At which strain along [001] under uniaxial stress does the volume per atom of Zr2HfTiO8 (P-42m) reach 11.23 Å³, within 0.01 Å³? We answer this with SevenNet-l3i5 calculations in SevenNet 0.13.0. Calculations can be done at -1.5, -0.75, 0, +0.75 and +1.5 % only.

The first run, at 0 %, gives 11.16 Å³. The current result is too low. It is known that stretching a crystal usually gives it more volume. This points to +1.5 %, which gives 11.23 Å³. The target is met within the tolerance, and the search is complete.